At which strain along [001] under uniaxial stress does the transverse strain of Mg2Si (antifluorite) reach -0.520 %, within 0.050 %? PET-OMat-S calculations in UPET 0.3.1 answer this. The answer is limited to the computed settings, which are -3, -1.5, +1.5 and +3 %.

The search begins at -3 % with a result of 0.475 %.

So far the value is too high. It is known that a crystal that is stretched in one direction usually shrinks across it. Accordingly -1.5 % is tried next and yields 0.252 %.

Drawing a straight line through the last two runs puts the target near +3.7 %. The closest available setting is +3 %, which gives -0.534 %.

This value is close enough to -0.520 %, so no further runs are needed. Total: three runs.

The table below gives every run in the order it was made.

| strain (%) | transverse strain (%) |
|---|---|
| -3 | 0.475 |
| -1.5 | 0.252 |
| 3 | -0.534 |